# Al4CoNiRh2 (P4/mmm): adjusting share of Al replaced by Ti to reach a target density of states near the Fermi level

At which share of Al replaced by Ti does the density of states near the Fermi level of Al4CoNiRh2 (P4/mmm) reach 1.034 states/eV per atom, within 0.040 states/eV per atom? We answer this with PBEsol calculations in FLEUR MaX-R8.1. Only the settings 0, 25, 50, 75 and 100 % are available, so the search is limited to these values.

We start at 0 % and get 0.472 states/eV per atom.

The value from the first run, made at the extreme setting, is too low. With only one direction left, we take 50 % next. The result is 0.762 states/eV per atom.

A straight line through the last two runs reaches the target at about 97 %. The nearest available setting is 100 %, which gives 1.180 states/eV per atom.

A linear estimate based on the last two runs gives 83 %. Next is 75 %, the closest available setting, with a result of 1.013 states/eV per atom.

The result matches the target within the tolerance, so we stop here.